### Pressure needed for a target band gap in BiSCl (Pnma)

The question is which pressure brings the band gap of BiSCl (Pnma) to 2.050 eV, within 0.010 eV. It is answered with r2SCAN+D3(BJ) in GPAW. The data set covers 0, 1.5, 3 and 6 GPa and no other settings.

We start at 6 GPa. This gives 1.881 eV. The first run used a setting at one end of the range. Its result was too low. Only settings on one side are left. The next run uses 1.5 GPa and gives 2.044 eV. That is within the tolerance. In total the search took two runs.